Finding a set volume per atom among crystals of four elements

This search covers 16 crystals of four elements. The target volume per atom is 14.87 Å³, within 0.80 Å³. Candidates are calculated one after the other with SevenNet-0 in SevenNet 0.13.0. The table gives the known mean atomic mass of each candidate.

```
candidate    structure  mean atomic mass (u)
CdSn2Pb3Se6       Cmmm                120.44
Ba2MnReSb4       I-4m2                125.36
Ba3CaNb2O9    P6_3/mmc                 52.12
Sr2NbInO6         Amm2                 47.90
CdGeAsN           P3m1                 68.49
LiCd5O3F5          R3m                 50.86
InFe2Co4Si        R-3m                 61.29
MnBiS2Cl          C2/m                 72.70
Ba2LiRuO6        Fm-3m                 47.87
HfTiPb2O6         Amm2                 73.68
Zr2HfTiO8           Cm                 44.73
Nb2CrCN2          Imm2                 46.31
EuPdPtAs2       P4/nmm                120.66
PtPb3Te2Se2         Pm                153.73
Al6CoCu4Ru        P2/m                 48.01
TiTaNbN3          Imm2                 60.62
```

The choice uses a trend seen before in crystals of four elements. Crystals of this kind with a higher mean atomic mass mostly have a larger volume per atom.

Ba2MnReSb4 is calculated first. The volume per atom is 30.04 Å³.

Above the target. Next candidate: Ba2LiRuO6, with a lower mean atomic mass of 47.87 u. Result: 13.57 Å³.

A straight line through the last two results puts the target at a mean atomic mass of about 53.99 u. Of the candidates left, Ba3CaNb2O9 comes nearest with 52.12 u, and it gives 16.26 Å³.

The result is too high. Next is a crystal with a lower mean atomic mass: Sr2NbInO6, with 47.90 u. It gives 14.51 Å³.

It meets the target of 14.87 Å³ within the tolerance. The search stops after four runs.